One candidate at a time, the maximum zone-centre phonon frequency without LO shift is calculated with SevenNet-0 in SevenNet 0.13.0 until one of 10 crystals of space group Fm-3m gives 157 cm⁻¹ within 30 cm⁻¹.

Candidates and their volume per atom from prior calculations:

| candidate | volume per atom (Å³) |
|---|---|
| Ba2TaRuO6 | 13.83 |
| ZrHfPb2O6 | 14.63 |
| LaYTi2Se6 | 24.03 |
| BaSrTa2O6 | 13.82 |
| TiSn2BiO6 | 14.22 |
| BaCaZr2O6 | 14.93 |
| Ba2ZnMoO6 | 13.94 |
| K2NbVO6 | 12.37 |
| HfTiIr6 | 15.12 |
| K3LaI6 | 54.49 |

Guide for the search: in crystals of space group Fm-3m, earlier results pair a larger volume per atom mostly with a lower maximum zone-centre phonon frequency without LO shift.

1. Run 1: ZrHfPb2O6. Result 806 cm⁻¹.
2. The result is too high. The next candidate is LaYTi2Se6, with a larger volume per atom of 24.03 Å³. It gives 263 cm⁻¹.
3. Since the value is above the target, K3LaI6 follows, with its larger volume per atom of 54.49 Å³. It gives 128 cm⁻¹.

The target was 157 cm⁻¹, and this crystal meets it. Search stopped after three runs.